Tuning the minimum direct gap of Al2GaN3 (P-3m1) through the biaxial strain in the (0001) plane

The question was what biaxial strain in the (0001) plane brings the minimum direct gap of Al2GaN3 (P-3m1) to 2.29 eV, give or take 0.02 eV. I searched for the answer with PBEsol in GPAW. The structures themselves come from an earlier relaxation with PBE. The settings available to me are -1.2, 0, +1.2 and +2.4 %, and nothing in between.

At +1.2 %, the first result was 2.52 eV. Since the value was too high and one run says nothing about the direction, I checked 0 % too and found 2.66 eV.

Following a straight line through the last two results, I expected the target near +3.2 %. So I tried +2.4 %, the nearest setting, and got 2.29 eV. This meets the target of 2.29 eV within the tolerance, and I ended the search after three runs.